## Finding the strain along [100] under uniaxial stress that gives WMoN2 (Imm2) a chosen uniaxial stress

Using r2SCAN in VASP 6.6.1, we look for the strain along [100] under uniaxial stress at which WMoN2 (Imm2) has a uniaxial stress of -6.25 GPa, give or take 1.00 GPa. Runs are limited to -2, -1, +1 and +2 %, and no other setting can be chosen.

The search begins with a run at +2 %, which gives 10.50 GPa. The next run uses +1 %. It was chosen because the value so far is too high and because more stretching needs more tensile stress. The result is 5.47 GPa. The linear estimate from the last two runs is about -1.3 %, so the next run is at -1 %, the nearest available setting. It gives -5.76 GPa. That is close enough to -6.25 GPa to fall within the tolerance, and the search stops after three runs.